We search 12 crystals that contain carbon for a mean nearest-neighbour distance of 1.965 Å within 0.020 Å, computing one candidate at a time with PET-MAD-S 1.6 in UPET.

The mean atomic mass is known for all candidates and appears in the following table.

<table>
<tr><th>candidate</th><th>structure</th><th>mean atomic mass (u)</th></tr>
<tr><td>TaMo2CN2</td><td>P-6m2</td><td>68.8</td></tr>
<tr><td>SiC3</td><td>Imm2</td><td>16.0</td></tr>
<tr><td>Ag3Te2C3SN3</td><td>Cm</td><td>57.4</td></tr>
<tr><td>Cu3SeC</td><td>Amm2</td><td>56.3</td></tr>
<tr><td>SiSnC</td><td>Cm</td><td>52.9</td></tr>
<tr><td>Si4GeSnC2</td><td>Pm</td><td>41.0</td></tr>
<tr><td>TaNbC2</td><td>Imma</td><td>74.5</td></tr>
<tr><td>Ti2Fe4SnC</td><td>P4/mmm</td><td>56.2</td></tr>
<tr><td>Si7C3</td><td>R3m</td><td>23.3</td></tr>
<tr><td>Ge4C</td><td>I-4m2</td><td>60.5</td></tr>
<tr><td>Si2SnC</td><td>P31m</td><td>46.7</td></tr>
<tr><td>Nb5MoC3N3</td><td>P3m1</td><td>53.2</td></tr>
</table>

The choice follows a trend from earlier results for crystals that contain carbon. Where the mean atomic mass is higher, the mean nearest-neighbour distance is mostly larger as well.

The search begins with TaNbC2. The calculation yields a mean nearest-neighbour distance of 2.229 Å. That is too high, so the next candidate has a lower mean atomic mass: Ti2Fe4SnC, with 56.2 u. It gives 2.431 Å. The result for Ti2Fe4SnC moves away from the target, against the rule of thumb, so the mean atomic mass is not all that counts. The search continues. Since the value exceeds the target, Si7C3 comes next, with a lower mean atomic mass of 23.3 u. It gives 1.977 Å. The value is close enough to 1.965 Å, so this crystal is the answer.